The task is to find the strain along [010] under uniaxial stress at which TaNb2VO10 (Pm) has an effective electron mass of 2.007 mₑ, within 0.010 mₑ. The runs use r2SCAN in VASP. Results can be obtained for -2, -1, 0, +1 and +2 %, and for no other settings.

Starting at -2 %, the result is 1.980 mₑ. Result of the first run: too low, at an extreme setting. That leaves the settings on one side only. Next: 0 %, which gives 2.132 mₑ.

Since the target falls between the values at -2 % and 0 %, -1 % is tried, giving 2.048 mₑ. Conclusion: no setting meets the target. -2 % and -1 % are neighbours, and the target of 2.007 mₑ falls between their results without either coming within the tolerance. Closest is -2 % at 1.980 mₑ, and linear interpolation puts the target near -1.6 %.